The question was which of 10 crystals that contain nitrogen would reach a shear modulus of 32 GPa, to within 6 GPa. To answer it, the shear modulus was calculated for one candidate after another with PET-MAD-S 1.6, using UPET.

Before the search, the formation energy of each candidate was collected from earlier calculations:

| candidate | formation energy (eV/atom) |
|---|---|
| AlIn2AsN2 (Cm) | -0.3498 |
| Hf3Ge3N8 (R3) | -0.8411 |
| Hf2Ti3Mo3N8 (Pm) | -1.3514 |
| AlGa3In4AsN7 (Pm) | -0.3826 |
| Ta2Nb3N5 (Cm) | -1.3699 |
| Al5Sb2AsN2 (C2) | -0.5252 |
| YInN2 (P4/nmm) | -0.9868 |
| SrInN (P4_2/mmc) | -0.3085 |
| ScAl2GaN4 (R-3m) | -1.3121 |
| In4Ag3AuI4N4 (C2) | 0.0860 |

Earlier results showed a trend for crystals that contain nitrogen: those with a higher formation energy mostly had a lower shear modulus. This guided which candidate was tried. The first calculation was for YInN2, and the result was 105 GPa. Since the result was above the target, I moved to a higher formation energy and took AlGa3In4AsN7 (-0.3826 eV/atom). This gave 68 GPa. Because the result was too high, the search turned to a higher formation energy. In4Ag3AuI4N4, with a formation energy of 0.0860 eV/atom, gave 16 GPa. Because the result was too low, the search turned to a lower formation energy. SrInN, with a formation energy of -0.3085 eV/atom, gave 35 GPa. The result was within the tolerance, so this crystal was the one looked for.